# The effective hole mass of crystals of three elements and the search for a prescribed value

The following question is considered: which of 11 crystals of three elements has an effective hole mass of 1.094 mₑ, within 0.060 mₑ? The effective hole mass is obtained with PBE in ABINIT, one candidate after another. The structures used here had previously been relaxed with PBEsol.

From earlier calculations, the minimum direct gap is known for each of the candidates. The table below gives these values.

| candidate | minimum direct gap (eV) |
|---|---|
| Ca3PCl3 (Pm-3m) | 1.73 |
| PbTiO3 (P4mm) | 2.41 |
| Al2AsP (P3m1) | 1.94 |
| TiSiO4 (Cmmm) | 1.15 |
| Al2SbAs (P-4m2) | 0.71 |
| InBN2 (P3m1) | 0.87 |
| Ca3PF3 (Pm-3m) | 2.23 |
| ScInN2 (P2/m) | 1.43 |
| Ca6SnO8 (Fm-3m) | 3.35 |
| LiNbO3 (R3c) | 3.55 |
| Al5Ga3N8 (Cm) | 3.29 |

In earlier results for crystals of three elements, the effective hole mass mostly rises with the minimum direct gap, a larger minimum direct gap going with a larger effective hole mass. This trend guides the selection.

As the first candidate, Ca3PF3 is taken. Its effective hole mass comes out as 0.481 mₑ.

A crystal with a larger minimum direct gap is needed because the last value is too low. The choice falls on Al5Ga3N8 (minimum direct gap 3.29 eV), which gives 0.659 mₑ.

The value is too low. The next candidate is therefore LiNbO3, whose minimum direct gap is larger, at 3.55 eV, and for which 1.895 mₑ is obtained.

A straight line through the last two points meets the target at a minimum direct gap of about 3.38 eV. The candidate nearest to this among those left is Ca6SnO8 (3.35 eV), which gives 1.081 mₑ.

With this, the crystal that was sought has been found.